I tried to identify which of 13 crystals of space group P6_3/mmc has a mean nearest-neighbour distance matching 2.38 Å within 0.04 Å. For this I ran PBEsol calculations in VASP, one candidate at a time. The candidates and their known mean atomic mass are given in the following table.

<table>
<tr><th>candidate</th><th>mean atomic mass (u)</th></tr>
<tr><td>Ta3VC2</td><td>103</td></tr>
<tr><td>CsHfBr3</td><td>110</td></tr>
<tr><td>TiNb2C</td><td>61</td></tr>
<tr><td>Ti2Al3C4</td><td>25</td></tr>
<tr><td>Zr3Bi</td><td>121</td></tr>
<tr><td>Ti2VC2</td><td>34</td></tr>
<tr><td>HfPbO3</td><td>87</td></tr>
<tr><td>Re2N</td><td>129</td></tr>
<tr><td>LiYO2</td><td>32</td></tr>
<tr><td>AsTe</td><td>101</td></tr>
<tr><td>RbLiS</td><td>41</td></tr>
<tr><td>Li2CuAs</td><td>38</td></tr>
<tr><td>La3Hg</td><td>154</td></tr>
</table>

For crystals of space group P6_3/mmc, earlier results suggest that the mean nearest-neighbour distance is mostly larger when the mean atomic mass is higher. I used this rule to pick candidates. My first calculation was for AsTe, with a result of 2.85 Å. Because the result was too high, I looked for a lower mean atomic mass and chose TiNb2C at 61 u. I got 2.37 Å. So this is the crystal I was searching for, and I stopped at this point.